At which pressure does the effective hole mass of CO2 (Pnma) reach 3.930 mₑ, within 0.040 mₑ? To answer this, calculations with r2SCAN in VASP are run at several settings. The structures used here were not relaxed with the same method but had been relaxed beforehand with HSE06+D3. Runs can be made at 0, 0.5, 1, 1.5 and 2 GPa, but not at values in between or beyond these.

The search opens with a run at 0 GPa, and the result is 4.194 mₑ. An extreme setting was used for the first run, and the value it produced is too high. This leaves settings on one side only, and the natural next step is 0.5 GPa. That run gives 3.943 mₑ. That is within the tolerance around the target of 3.930 mₑ, which brings the search to an end.